This page records a search for the share of Zn replaced by Cd that gives MgZnSeS (P3m1) a Poisson's ratio of 0.3458, within 0.0010. All runs were made with PBEsol in the unnamed plane-wave code. No settings other than 0, 33.3, 66.7 and 100 % are accessible for the runs.

The first run is made at 100 %, and 0.3645 is obtained. Too high a value was returned by the first run, made at an extreme setting. This left settings on a single side, of which 33.3 % was taken next. It gave 0.3512. The last two runs are joined by a straight line, which meets the target at about 6 %. The nearest setting, 0 %, gives 0.3455. This result is accepted, as it falls within the tolerance of the target. The search required three runs.

All runs described above are listed in the table below, in the order in which they were carried out.

| share replaced (%) | Poisson's ratio |
|---|---|
| 100 | 0.3645 |
| 33.3 | 0.3512 |
| 0 | 0.3455 |